### A crystal with a chosen band gap among crystals that contain zinc

Among 11 crystals that contain zinc, we search for a band gap of 2.733 eV, with a tolerance of 0.100 eV. The band gap is calculated for one candidate after another, with r2SCAN+D3(BJ) in GPAW 26.7.0. The relaxation of the structures was done beforehand, with r2SCAN. Below is the known mean atomic mass for each candidate.

| candidate | mean atomic mass (u) |
|---|---|
| Zn2Al3InO8 (R-3m) | 32 |
| ZnSe (wurtzite) | 72 |
| Zn3HgS4 (Pm) | 66 |
| ZnTe (wurtzite) | 96 |
| Zn2CdHg3Te6 (Cm) | 134 |
| ZnS (wurtzite) | 49 |
| ZnSe (NiAs type) | 72 |
| ZnHg2Se3 (P3m1) | 117 |
| Zn3HgTe4 (P3m1) | 113 |
| SrZn2Ge2 (I4/mmm) | 73 |
| Zn3SeS2 (P6_3mc) | 57 |

Among crystals that contain zinc, a higher mean atomic mass mostly goes with a smaller band gap. This is known from earlier results. It guided my choice.

We start with Zn3SeS2. The result is 2.188 eV. This is too low. So we pick a crystal with a lower mean atomic mass: ZnS, with 49 u. It gives 2.786 eV. The value is close enough to 2.733 eV. This crystal is the answer.